Among 14 crystals that contain nitrogen, the workflow seeks one with a minimum direct gap within 0.10 eV of 0.73 eV, calculating the minimum direct gap with PBE+D3(BJ) in Quantum ESPRESSO for one candidate at a time.

Earlier calculations give the formation energy of each candidate:

| candidate | formation energy (eV/atom) |
|---|---|
| B4PN3 (P-6m2) | -0.26 |
| AlB5P3N3 (C2) | -0.33 |
| AgAsNF (R3m) | -0.14 |
| Al6PN5 (P-6m2) | -0.28 |
| Al2InBN4 (Amm2) | -0.11 |
| InBAsN (P-6m2) | 0.50 |
| Al2BAsN4 (Cm) | -0.55 |
| AlB2N3 (Amm2) | -0.69 |
| AlGaBN3 (P6_3mc) | -0.16 |
| GaB5Sb3N3 (C2) | 0.20 |
| AlB6N7 (Fmm2) | -1.14 |
| GaB3PN3 (Cm) | -0.36 |
| LiSbNF (R3m) | -1.10 |
| Al3B5N8 (Imm2) | -0.74 |

For crystals that contain nitrogen, the minimum direct gap is mostly smaller where the formation energy is higher, according to earlier results. The next candidate is chosen on this basis.

1. First, AlB6N7 is calculated. Its minimum direct gap is 3.69 eV.
2. Next, with a higher formation energy: GaB5Sb3N3 (0.20 eV/atom), giving 0.78 eV.

This crystal is the one sought, and the search ends.